For GaInN2 (R3m), the strain along [0001] under uniaxial stress required for a volume per atom of 13.696 Å³ within 0.007 Å³ is located by successive PBEsol runs in SIESTA. Calculations are available only at the following settings: -0.5, 0, +0.5 and +1 %.

An initial run at 0 % gives 13.643 Å³. It is known that stretching a crystal usually gives it more volume. As the value so far is too low, the search moves to +1 %, which gives 13.717 Å³. The linear estimate is +0.72 %. The nearest setting, +0.5 %, is calculated next and gives 13.680 Å³. The target of 13.696 Å³ falls between the results of the adjacent settings +0.5 % and +1 %, and neither result lies within the tolerance, so no setting qualifies. The best available is +0.5 %, giving 13.680 Å³. Interpolating linearly gives an estimate of about +0.72 %.